Using r2SCAN+rVV10 in the unnamed code, we search for the share of Cu replaced by Ni that gives CuO (P4_2/mmc) a mean nearest-neighbour distance of 1.866 Å, within a tolerance of 0.002 Å. In this set of calculations, runs are possible at 0, 25, 50, 75 and 100 % and nowhere in between.

We start at 0 % and get 1.927 Å. We started at the edge of the range and landed too high. From here the search can only go one way, so we try 50 %. This gives 1.879 Å. From a linear estimate, the target should lie near 64 %. The closest setting available is 75 %, giving 1.867 Å. That is within the tolerance, so the search ends here after three runs.